### Locating the biaxial strain in the (0001) plane at which TaMo3Se4S4 (P3m1) reached the desired in-plane stress

We sought the biaxial strain in the (0001) plane at which TaMo3Se4S4 (P3m1) had an in-plane stress of −2.56 GPa, within 0.50 GPa, and answered the question with rev-vdW-DF2 in VASP 6.6.1. No settings other than -2, -1, +1 and +2 % could be used for the runs.

Starting at +1 %, the calculation gave 2.29 GPa.

So far the result had been too high. It is known that more stretching needs more tensile stress. The search therefore moved to −2 %, and this gave −4.89 GPa.

A linear estimate from the last two runs placed the target near −1.0 %. The run was made at the nearest available setting, −1 %, and gave −2.42 GPa.

Since the value was within the tolerance, the search concluded, having required three runs in all.

The entries in the table below follow the sequence in which the calculations were performed.

```
strain (%)  in-plane stress (GPa)
1                            2.29
−2                          −4.89
−1                          −2.42
```